### Screening of films that contain gallium for a given band gap

From a set of 13 films that contain gallium, a crystal with a band gap of 2.433 eV, within 0.100 eV, is to be found. For this, PBE calculations in SIESTA 5.4.2 are carried out on one candidate after another.

For each candidate, the mean nearest-neighbour distance has already been calculated. The values are as follows.

| candidate | crystal structure | film | mean nearest-neighbour distance (Å) |
|---|---|---|---|
| BaGaCu2(11-20) | R-3m | 8.7 Å | 2.686 |
| AlGaSbP(11-20) | P3m1 | 4.1 Å | 2.417 |
| GaCuSe2(110) | I-42d | 10.1 Å | 2.430 |
| Ga2PN(11-20) | R3m | 3.6 Å | 1.997 |
| GaN(10-10) | wurtzite | 5.5 Å | 1.874 |
| AlGa2Sb2As(010) | Imm2 | 8.6 Å | 2.597 |
| Al2GaAs3(100) | I-4m2 | 4.0 Å | 2.437 |
| AlGaSbAs(11-20) | P3m1 | 8.5 Å | 2.536 |
| GaInAsN(11-20) | P3m1 | 7.6 Å | 2.118 |
| Li2AlGaO4(010) | C2/m | 7.2 Å | 1.926 |
| Ga2Fe3Co5(110) | – | 10 Å, Ga at the surface | 2.420 |
| AlGaCo2(110) | – | 8 Å, Ga at the surface | 2.441 |
| Y2ScGaN4(11-20) | – | 8 Å, Ga at the surface | 2.064 |

Earlier results show a trend for films that contain gallium: those with a larger mean nearest-neighbour distance mostly have a smaller band gap. Candidates are chosen with this in mind.

1. For GaCuSe2(110), the first candidate, the result is 1.027 eV.
2. The result lies below the target. Moving to a smaller mean nearest-neighbour distance, the next candidate is Li2AlGaO4(010) (1.926 Å), which gives 2.437 eV.

The result matches the target of 2.433 eV within the tolerance, so this crystal is the one sought, found after two runs.